### Solution: a crystal among crystals of space group P-43m with a set formation energy

The task is to find, among 10 crystals of space group P-43m, one whose formation energy is 0.35 eV/atom to within 0.08 eV/atom. Each candidate is calculated separately with rSCAN in GPAW 26.7.0. The following table gives the known mean atomic mass for each candidate.

| candidate | mean atomic mass (u) |
|---|---|
| Li7AgO4 | 18.37 |
| Si4GeC3 | 27.63 |
| Na2Zn3Te4 | 83.61 |
| NaLiZn3Te4 | 81.83 |
| Ge7C | 65.05 |
| Ge3C5 | 34.74 |
| Si4Ge3C | 42.78 |
| Cd4H5F3 | 42.64 |
| NaLi7O4 | 11.30 |
| KLi7O4 | 12.64 |

Earlier results for crystals of space group P-43m show that those with a higher mean atomic mass mostly have a higher formation energy. This guides the choice. The first candidate is Si4Ge3C, with a formation energy of 0.22 eV/atom. This is too low, so the next candidate should have a higher mean atomic mass: Ge7C, with 65.05 u. It gives 0.31 eV/atom. Since this result lies within the tolerance, this crystal is the one sought.